At which pressure does the minimum optical phonon frequency of YAl2Si2 (P-3m1) reach 142.04 cm⁻¹, within 2.00 cm⁻¹? Calculations with SevenNet-0 in SevenNet 0.13.0 can answer this. Runs were possible at a fixed set of settings only. These were 0, 2, 4, 6 and 8 GPa.

The first run is at 0 GPa. It gives 110.93 cm⁻¹. The search began at an extreme setting. The result came out too low. Only settings on one side can raise it, so 4 GPa is next. The new value is 127.13 cm⁻¹. A straight line through the last two runs hits the target at about 7.7 GPa. The nearest available setting is 8 GPa. It gives 141.47 cm⁻¹. This is close enough. At 8 GPa, the value is 141.47 cm⁻¹. The search took three runs.